Calculations with PBEsol in VASP 6.6.1, carried out for one candidate at a time, are used to find which of 14 crystals that contain antimony has a shear modulus of 12 GPa within 3 GPa.

Earlier calculations give the mean nearest-neighbour distance of each candidate, as listed in the following table.

| candidate | structure | mean nearest-neighbour distance (Å) |
|---|---|---|
| NaSnSb | P6_3mc | 3.01 |
| Bi3SbTe4Se2 | Cm | 2.94 |
| NaLi2LaSb2 | P-3m1 | 2.91 |
| AlSb | zinc blende | 2.67 |
| ZrIrSb | half-Heusler | 2.72 |
| In3Sb2As | Imm2 | 2.70 |
| BSb | zinc blende | 2.27 |
| Al4Sb2AsP | P3m1 | 2.50 |
| Ga2SbP | P-4m2 | 2.46 |
| Ru3Sb | Cu3Au type | 2.76 |
| B4Sb2AsP | I-42m | 2.07 |
| AlInSbAs | P3m1 | 2.56 |
| Al2Ga2SbAs3 | Fmm2 | 2.48 |
| Ga5Sb4As | I-4 | 2.55 |

For crystals that contain antimony, previous results show a lower shear modulus in most cases where the mean nearest-neighbour distance is larger. This relation directs the search. For the first candidate, Al2Ga2SbAs3, the calculation gives 38 GPa. As the result exceeds the target, the next candidate has a larger mean nearest-neighbour distance. This is ZrIrSb, at 2.72 Å, which gives 75 GPa. With ZrIrSb, the result moves away from the target, which shows that the mean nearest-neighbour distance is not all that counts. The search is continued. As the result exceeds the target, the next candidate has a larger mean nearest-neighbour distance. This is NaSnSb, at 3.01 Å, which gives 13 GPa. This crystal is therefore the one sought, and the search ends.